### Tuning the mean nearest-neighbour distance of TaPb2BiO6 (P4/mmm) by pressure

Which pressure gives TaPb2BiO6 (P4/mmm) a mean nearest-neighbour distance of 2.212 Å? The tolerance is 0.002 Å. Runs with MACE-MPA-0 in MACE 0.3.16 settle this. Runs are available only at the following settings: 0, 2, 4, 6 and 8 GPa.

Starting at 6 GPa gives a value of 2.202 Å.

The value so far is too low. It is known that pressure usually brings the atoms closer together. The next setting is chosen on the side this points to. That setting is 4 GPa. It gives 2.212 Å. This is close enough to the target. No further runs are needed.